### Finding a crystal with a set Debye temperature among crystals that contain silicon

This search covers 12 crystals that contain silicon. The target is a Debye temperature of 331 K, with a tolerance of 8 K, and I calculate the candidates singly with MACE-MPA-0 in MACE.

Earlier calculations already provide the volume per atom of each candidate. I list these values here.

```
candidate    structure  volume per atom (Å³)
Co2NiIrSi8        C2/m                  13.7
Ba5Si3          I4/mcm                  37.0
SiGeSnO6            P1                  15.3
ZrTiNi4Si4        Cmmm                  13.4
Ni3PtSi3Ge          Pm                  13.3
Ru4Si3Sn            R3                  14.4
VCo2NiSi2       P2_1/m                  11.5
HfSi2GeO8           Pm                   9.5
ZrWSi4            F222                  14.9
Ti6SiGe2         P-62m                  16.0
HfCoNiSi2     P4_2/mmc                  13.6
Ti4Pt4Si3Ge      P-43m                  17.3
```

Earlier results for crystals that contain silicon indicate that the Debye temperature tends to be lower when the volume per atom is larger, so I chose candidates with this in mind.

First I calculated Ni3PtSi3Ge, and the Debye temperature is 404 K.

Above target, so the next candidate is Ti4Pt4Si3Ge, with a larger volume per atom of 17.3 Å³. It gives 336 K.

This is the crystal I was looking for, so the search ends after two runs.